At which share of Mo replaced by W does the volume per atom of Mo (bcc) come to 15.89 Å³, to within 0.02 Å³? Calculations with PBE in SIESTA are used to find out. Calculations are available only at the following settings: 0, 25, 50, 75 and 100 %.

A first calculation at 100 % yields 16.19 Å³.

Run 1 was made at an extreme setting. Its result exceeds the target, which leaves the settings on one side as the only candidates. 75 % follows and yields 16.09 Å³.

The linear estimate is 25 %. The next run is therefore at 25 %, and it gives 15.94 Å³.

A straight line through the last two runs reaches the target at about 8 %. The nearest available setting is 0 %, which gives 15.86 Å³.

Settings 0 % and 25 % are adjacent among those available, and the target of 15.89 Å³ lies between their results. Neither result is within the tolerance. The closest is that of 0 %, at 15.86 Å³. Linear interpolation between the two results reaches 15.89 Å³ at about 9 %.